Question: at which biaxial strain in the (11-20) plane does the mean nearest-neighbour distance of Al4C3 (R-3m) reach 1.997 Å, within 0.002 Å? I answer it with SevenNet-l3i5 calculations in SevenNet 0.13.0. My calculations are restricted to 0, +1.2, +2.4 and +3.6 %, so the answer has to come from those runs.

At +1.2 % the first run gives 1.985 Å. The value so far is too low. Since stretching a crystal usually moves its atoms apart, I moved to +3.6 %, which gives 2.009 Å.

Taking the last two points as a straight line puts the target at roughly +2.4 %, so I go to +2.4 %, the nearest setting. It gives 1.997 Å. This is close enough to 1.997 Å, and the search ends.